The aim is to find the biaxial strain in the (111) plane at which the minimum optical phonon frequency of In2Au (antifluorite) reaches 104.88 cm⁻¹, within 0.50 cm⁻¹. This is determined by calculations with PET-MAD-S 1.6 in UPET. The set of admissible settings is restricted to 0, +1, +2 and +3 %.

A first calculation is carried out at +2 %. It gives 102.26 cm⁻¹.

As the value is too low and its dependence on the setting is not yet known, the next run is made at +1 %, with the result 105.08 cm⁻¹.

This is sufficiently close to 104.88 cm⁻¹, and the search concludes at this point.